Which of these 9 crystals of space group P4/mmm that contain ruthenium has an elastic constant C13 of 161.16 GPa, within 3.00 GPa? We calculate the elastic constant C13 one candidate at a time with PBEsol in the unnamed plane-wave code.

The table shows the formation energy of every candidate, taken from earlier calculations.

| candidate | formation energy (eV/atom) |
|---|---|
| HfRu2Ge | −0.5441 |
| NbAl2Ru3 | −0.5903 |
| La2TiRuO6 | −2.7279 |
| Al3AuRu2 | −0.6399 |
| Al3CuRu2 | −0.5658 |
| Ta5RuW4 | −0.1742 |
| Al2PtRu | −0.9295 |
| ZnNiRu2 | 0.1993 |
| Al3Cu2Ru | −0.4211 |

We can use what is known for crystals of space group P4/mmm that contain ruthenium. In earlier results, those with a higher formation energy mostly had a higher elastic constant C13, so that is how we pick.

Starting with La2TiRuO6, we get 98.35 GPa.

That is too low, so the next pick has a higher formation energy: Al2PtRu, at −0.9295 eV/atom. It gives 162.65 GPa.

That is close enough to 161.16 GPa. This crystal is the answer, and the search took two runs.